The pressure at which Cs4Ge3S3 (Fmm2) reaches a target volume per atom

At which pressure does the volume per atom of Cs4Ge3S3 (Fmm2) come to 34.945 Å³, within 0.100 Å³? Calculations with r2SCAN in GPAW 26.7.0 are used to answer this. Calculations are available only at the following settings: 0, 0.5, 1 and 1.5 GPa.

The first setting tried is 0.5 GPa, and the value there is 35.801 Å³. The next run uses 1 GPa and gives 34.921 Å³. This choice follows from the value so far being too high, since pressure lowers the volume per atom. As this falls within the tolerance, the search is complete. Between the runs, interpolation puts exactly 34.945 Å³ at about 0.986 GPa.